Candidates are 12 crystals that contain aluminium. Want formation energy at -0.345 eV/atom, within 0.040 eV/atom. rev-vdW-DF2 in Quantum ESPRESSO, one at a time. Earlier calculations give the mean nearest-neighbour distance of each candidate. They are listed below.

| candidate | structure | mean nearest-neighbour distance (Å) |
|---|---|---|
| AlB5N6 | Amm2 | 1.48 |
| AlSb2PTe5 | P-3m1 | 2.95 |
| AlGaB2N4 | P3m1 | 1.70 |
| Al2GeTe4 | R-3m | 2.77 |
| AlInSe2 | Cm | 2.49 |
| AlPd3Pb2Br2 | Imm2 | 2.70 |
| Al2CuGeS5 | P3m1 | 2.42 |
| AlP2N3 | P-3m1 | 1.82 |
| AlB3N4 | Pm | 1.54 |
| Al2Ge2S5 | P-3m1 | 2.52 |
| Al2GaB3N6 | P3m1 | 1.73 |
| AlB3N4 | P-6m2 | 1.57 |

Among crystals that contain aluminium, earlier results link a larger mean nearest-neighbour distance to a higher formation energy in most cases. The choice follows this.

1. Began with AlInSe2, which gives -0.649 eV/atom.
2. Too low a result points to a larger mean nearest-neighbour distance, and AlSb2PTe5, at 2.95 Å, is calculated next, yielding -0.040 eV/atom.
3. Linear estimate: mean nearest-neighbour distance near 2.72 Å. Nearest remaining candidate is AlPd3Pb2Br2, at 2.70 Å. Got -0.353 eV/atom.

The crystal we looked for is found. The search ends.